This experiment searches 11 crystals of two elements for a Fermi velocity of 9.15 ×10⁵ m/s, with a tolerance of 0.40 ×10⁵ m/s. The Fermi velocity of each candidate is obtained separately with PW91 in Elk 10.4.9. No relaxation was performed at this stage. The structures had already been relaxed with r2SCAN. Below is the known mean atomic mass of every candidate.

| candidate | mean atomic mass (u) |
|---|---|
| LaAg (CsCl type) | 123.4 |
| CdAg (CsCl type) | 110.1 |
| SnPb (P4/mmm) | 163.0 |
| ScAg (CsCl type) | 76.4 |
| Ag2Pb (antifluorite) | 141.0 |
| Y2B (R-3m) | 62.9 |
| GdAg (CsCl type) | 132.6 |
| Y2Si (R-3m) | 68.6 |
| Y2C (R-3m) | 63.3 |
| Al2Pb (antifluorite) | 87.1 |
| CuAu (P4/mmm) | 130.3 |

Within crystals of two elements, the mean atomic mass and the Fermi velocity have so far tended to rise together, those with a higher mean atomic mass mostly having a higher Fermi velocity. This informs the selection. The search starts with CdAg, which gives 15.62 ×10⁵ m/s. Since the value lies above the target, Y2C is chosen for its lower mean atomic mass of 63.3 u. Its result is 2.16 ×10⁵ m/s. A straight line through the last two results puts the target at a mean atomic mass of about 87.6 u. Of the remaining candidates, Al2Pb (87.1 u) comes nearest, and it gives 8.90 ×10⁵ m/s. This crystal is therefore the one sought, and no further candidates are examined.